### Matching a set Young's modulus within crystals that contain oxygen

This section looks for a crystal among 12 crystals that contain oxygen whose Young's modulus is 204.0 GPa, within 6.0 GPa. Candidates are calculated one after another with PBEsol in VASP 6.6.1.

Earlier calculations give the volume per atom for every candidate, as listed here.

| candidate | structure | volume per atom (Å³) |
|---|---|---|
| TaNbW2O8 | Cmm2 | 11.407 |
| Sr2NbAlO6 | Fm-3m | 11.721 |
| MgZnAl2Ga2O8 | Imm2 | 9.964 |
| LaMg2TaO6 | R-3 | 12.771 |
| SrTi2PbO6 | Fm-3m | 11.948 |
| GeSnO4 | Cmmm | 10.794 |
| KCu3O2 | R-3m | 16.294 |
| Ca4SeO3 | Pm-3m | 17.136 |
| TiSnO4 | Cmmm | 11.292 |
| YScSi2O7 | C2 | 12.129 |
| Ca2TaAlO6 | P4/mmm | 11.544 |
| TiGeO4 | Pmmm | 9.927 |

Within crystals that contain oxygen, earlier results point to a lower Young's modulus for those with a larger volume per atom, in most cases. This serves as a guide in the search. First in line is TaNbW2O8, with a Young's modulus of 315.4 GPa. Since the value is above the target, a candidate with a larger volume per atom is chosen: LaMg2TaO6, at 12.771 Å³. Its result is 203.4 GPa. This is the crystal that was looked for, so the search ends here.